**Crystals that contain indium screened for effective hole mass**

This section searches 12 crystals that contain indium for an effective hole mass of 2.45 mₑ, within 0.08 mₑ. Calculations are done individually with VASP 6.6.1, using revTPSS. Geometry relaxation had been carried out with PBE and was not repeated here.

Values of minimum direct gap for each candidate, from earlier calculations, are listed below.

| candidate | structure | minimum direct gap (eV) |
|---|---|---|
| YScInN3 | I4mm | 0.69 |
| YSc3InN5 | R3m | 1.36 |
| ScInN2 | R-3m | 2.26 |
| Li2In2SiGe3O12 | P1 | 3.01 |
| Sc3InBN5 | R3m | 1.60 |
| LiInS2 | R3m | 0.88 |
| RbZr2InO6 | I-42m | 1.71 |
| YInN2 | R-3m | 1.67 |
| Al2InBN4 | P3m1 | 1.00 |
| ScAl2InO6 | R3 | 3.45 |
| Sc3GaInN5 | R3m | 1.78 |
| TaInSi2O8 | I-4m2 | 3.93 |

The selection uses a trend from earlier results for crystals that contain indium: where the minimum direct gap is larger, the effective hole mass is mostly larger. First run: Sc3GaInN5, with an effective hole mass of 0.60 mₑ. Since the value is below the target, TaInSi2O8 is chosen next for its larger minimum direct gap of 3.93 eV. It yields 2.45 mₑ. The result matches the target, which identifies this crystal as the one sought and ends the search.